For CaHf2W2S6 (P4/mmm), the pressure is sought at which the lattice parameter a equals 4.6919 Å within a tolerance of 0.0060 Å. The calculations are done with PBEsol in VASP. Calculations can be carried out only at the following settings: 0, 5, 10 and 15 GPa.

Starting at 0 GPa, the calculation gives 4.7892 Å.

It is known that pressure usually shortens the lattice parameters. As the value so far is too high, the next setting lies on the side this indicates, and the run at 5 GPa gives 4.7384 Å.

Drawing a straight line through the last two points puts the target near 9.6 GPa. The next run is therefore made at 10 GPa, the nearest available setting, and gives 4.6955 Å.

The target is thus met within the tolerance, and the search concludes after three runs.